The goal is to find, among 13 crystals of space group R3m, a crystal whose minimum optical phonon frequency is 34.98 cm⁻¹ to within 4.00 cm⁻¹. The minimum optical phonon frequency was computed with PET-OMAD-S in UPET 0.3.1, candidate by candidate.

The table below lists the volume per atom of each candidate, as known from earlier calculations.

```
candidate,volume per atom (Å³)
HfVWC2,11.79
Li4In2CdPd,17.01
Ga7Sb6As,27.67
Al5Ga2Sb2As5,24.39
Al4TeSeC2,17.79
Sc3AlInN5,10.86
Zn5Te3Se2,25.74
Si9Sn5,24.80
Be3CdSe3S,18.74
Al3In2As2P3,23.35
Ge2SnN4,11.06
Si6GeSn,21.86
HfTaC,14.80
```

Earlier results for crystals of space group R3m show that a larger volume per atom mostly goes with a lower minimum optical phonon frequency, so that's a useful guide for picking the next candidate.

The first calculation is for Si9Sn5. It gives 29.01 cm⁻¹. Too low means going to a smaller volume per atom. For Al5Ga2Sb2As5 (volume per atom 24.39 Å³) the result is 31.52 cm⁻¹. This crystal fits 34.98 cm⁻¹, which means the search is over after two runs.